For SnO2 (P4_2/mnm), which biaxial strain in the (001) plane gives a band gap of 2.761 eV? A result within 0.020 eV counts. We find out with GLLB-SC in GPAW. Before these calculations, the structures had been relaxed with PBE. Pick from -2, -1, 0, +1 and +2 %. Those are the only settings we can run.

The first try is at 0 %, and it gives 2.594 eV.

The result is too low. To see which way to go, we need a second run. At +2 % we get 2.404 eV.

The linear estimate from the last two runs is about -1.8 %. The nearest setting is -2 %. There we get 2.821 eV.

From the last two runs, a linear estimate puts the target at about -1.4 %. We take -1 %, the closest available. It gives 2.706 eV.

The settings -2 % and -1 % are neighbours, and the target of 2.761 eV lies between their results. Neither result is within the tolerance, though. The closest is -1 %, with 2.706 eV. A straight line between the two results reaches the target at about -1.5 %.